## Finding a target c-axis lattice thermal conductivity at 300 K among crystals of space group R3m

Which of 9 crystals of space group R3m has a c-axis lattice thermal conductivity at 300 K of 117.96 W/(m K), within 1.00 W/(m K)? We calculate the c-axis lattice thermal conductivity at 300 K for one candidate at a time with PET-MAD-S 1.6 in UPET 0.3.1.

For all candidates, the mean atomic mass is available beforehand, as listed below.

| candidate | mean atomic mass (u) |
|---|---|
| In7Sb6As | 115 |
| GaIn6P7 | 70 |
| Al3Ga2As3P2 | 51 |
| CuGeAsTe | 85 |
| GaIn6As7 | 92 |
| GaAl3As4 | 56 |
| GaIn6Sb7 | 115 |
| GaAlN2 | 31 |
| Zn5Cd2S7 | 55 |

The search draws on earlier results for crystals of space group R3m, which show that a higher mean atomic mass mostly comes with a lower c-axis lattice thermal conductivity at 300 K.

The search begins with GaAl3As4. Its c-axis lattice thermal conductivity at 300 K comes out at 29.74 W/(m K). Since the value is too low, the next choice is GaAlN2, with a lower mean atomic mass of 31 u. The calculation returns 117.69 W/(m K). With this result, the crystal matches the target, and the search finishes.